Using TASK in VASP, we search for the biaxial strain in the (001) plane that gives Ca2GeO4 (I4/mmm) a minimum direct gap of 5.413 eV, within a tolerance of 0.010 eV. Before these calculations, the crystal structures were relaxed with a different method, HSE06. Only the settings -1.5, -0.75, 0, +0.75 and +1.5 % can actually be computed here.

At 0 %, the first result is 5.535 eV. The value is too high, and one run alone does not show the direction, so we add a run at -0.75 %. Result: 5.617 eV. Wrong direction. Going to the other side, at +0.75 %, we get 5.451 eV. The direction was right, but we are not there yet. At +1.5 %, further on, we get 5.379 eV. So the search ends without a match. Between +0.75 % and +1.5 % the result crosses 5.413 eV, yet both results miss the tolerance. We report +1.5 %, which gives 5.379 eV, as the closest. A linear estimate puts the target at about +1.15 %.